# C-axis Drude plasma energy of Y2C (R-3m) as a function of pressure

For Y2C (R-3m), the pressure is sought at which the c-axis Drude plasma energy equals 2.15 eV to within 0.02 eV. Each run uses PBEsol in VASP. The available settings are limited to 0, 1.5, 3, 4.5 and 6 GPa.

We start at 0 GPa, which gives 1.80 eV. The value from the first run, at the end of the range, is too low. The search therefore continues on the one remaining side with 3 GPa, which yields 2.08 eV. The target is not yet reached in this direction. At 6 GPa, further on, the value is 2.24 eV. A linear estimate from the last two runs places the target near 4.3 GPa. The closest setting that can be run is 4.5 GPa, and it gives 2.15 eV. This run is within the tolerance, and the search concludes after four runs.